Crystals that contain arsenic: locating a target density

Given 14 crystals that contain arsenic, we look for one whose density equals 4.573 g/cm³ within 0.200 g/cm³, calculating candidates one by one with PBE in VASP. The candidates and their known mean atomic masses:

| candidate | structure | mean atomic mass (u) |
|---|---|---|
| BaCr2As2 | I4/mmm | 78 |
| Zn2As3I | C2/c | 80 |
| AlGaSbAs | R3m | 73 |
| Mg2CuAsP | P3m1 | 44 |
| Al4AsP3 | Amm2 | 34 |
| AlInAsP | P3m1 | 62 |
| Al3Ga4Sb3As4 | R3m | 73 |
| GaIn3As2P2 | Cm | 78 |
| Al5InAs6 | Cm | 58 |
| RbCdHg3As3 | Pmm2 | 128 |
| GaSb2AsP2 | P3m1 | 75 |
| Ag8SbAs3 | Amm2 | 101 |
| Al3InAs3N | Cm | 54 |
| Ga2InSb2As | I-4m2 | 95 |

The choice is guided by a trend seen in earlier results for crystals that contain arsenic: a higher mean atomic mass mostly comes with a higher density.

For Ga2InSb2As, the first candidate, the calculation gives 5.298 g/cm³. The value exceeds the target, so the choice moves to a lower mean atomic mass. BaCr2As2 (78 u) gives 5.904 g/cm³. BaCr2As2 does not follow the expected trend, and its result lies further from the target. Factors other than the mean atomic mass play a part. We continue. To come down, the search turns to a lower mean atomic mass: Al5InAs6 (mean atomic mass 58 u) yields 3.959 g/cm³. A linear estimate based on the last two runs points to a mean atomic mass of about 64 u. AlInAsP, at 62 u, is the nearest remaining choice and gives 4.123 g/cm³. The result is below target, so a higher mean atomic mass is called for. Al3Ga4Sb3As4 has 73 u and comes out at 4.603 g/cm³. This is the required crystal. The search took five runs.